Crystals of space group P4/mmm: locating a target effective hole mass

Problem: find one of 9 crystals of space group P4/mmm with an effective hole mass of 0.479 mₑ, allowing 0.060 mₑ. Calculations use PBEsol in Quantum ESPRESSO 7.5, one candidate at a time.

Earlier calculations give the following values of minimum direct gap for the candidates.

| candidate | minimum direct gap (eV) |
|---|---|
| Ti3SnPb2O9 | 1.30 |
| MgZrAl2O6 | 2.67 |
| KN3 | 3.55 |
| Ti2SiPb3O9 | 1.17 |
| BaZrAl2O6 | 2.13 |
| SrZrAl2O6 | 2.33 |
| CaZrAl2O6 | 2.43 |
| RbKH2 | 3.24 |
| KMg4As2P | 1.17 |

Among crystals of space group P4/mmm, a larger minimum direct gap mostly goes with a larger effective hole mass, according to earlier results. The search uses this rule. The first candidate is KN3. Its effective hole mass comes out as 1.961 mₑ. This result is too high. A crystal with a smaller minimum direct gap is tried next. That is Ti3SnPb2O9, with a minimum direct gap of 1.30 eV. It gives 0.423 mₑ. Since this agrees with the target 0.479 mₑ, the crystal sought has been found.